Calculations with Tersoff in LAMMPS are used to find out which biaxial strain in the (0001) plane brings the mean nearest-neighbour distance of ZnO (wurtzite) to 1.957 Å, to within 0.001 Å. Calculations can only be carried out at the following settings: -2.4, -1.6, -0.8 and 0 %.

The search starts at -2.4 %, where the result is 1.950 Å. The current result is too low. From physics it is known that stretching a crystal usually moves its atoms apart. Following this, the next run used -0.8 % and gave 1.964 Å.

Drawing a straight line through the last two results puts the target at about -1.60 %. The closest available setting is -1.6 %, and there the value is 1.957 Å. With 1.957 Å at -1.6 %, the target is met, and the search ends after three runs.

For reference, the runs described so far are summarised below in the order in which they were done.

\begin{tabular}{lr}
\hline
strain (\%) & mean nearest-neighbour distance (Å) \\
\hline
-2.4 & 1.950 \\
-0.8 & 1.964 \\
-1.6 & 1.957 \\
\hline
\end{tabular}